Among 8 crystals that contain antimony, one with a density of states near the Fermi level of 0.48 states/eV per atom is sought, within 0.02 states/eV per atom. The candidates are calculated one by one with PW91 in Quantum ESPRESSO. Before these calculations, all structures had been relaxed with PBEsol. Below is the mean atomic mass of each candidate, known before the search.

| candidate | structure | mean atomic mass (u) |
|---|---|---|
| ScGe2SbTe2 | P4mm | 94.53 |
| CaZn2SbAs | P3m1 | 73.50 |
| AlInSbN | P3m1 | 69.39 |
| Ga4InSb3P2 | R3m | 82.09 |
| CuSbTe2 | R-3m | 110.13 |
| InAuSb2 | P3m1 | 138.83 |
| AgSbTe2 | R-3m | 121.21 |
| SnSb | rock salt | 120.23 |

Earlier results for crystals that contain antimony show a trend. Those with a higher mean atomic mass mostly have a higher density of states near the Fermi level. This trend guides the choice of candidates.

1. For AlInSbN, the first candidate, the density of states near the Fermi level is 0.22 states/eV per atom.
2. The value falls short of the target. The search moves to a higher mean atomic mass. ScGe2SbTe2 has 94.53 u and gives 0.49 states/eV per atom.

This crystal meets the target. No further candidates were checked.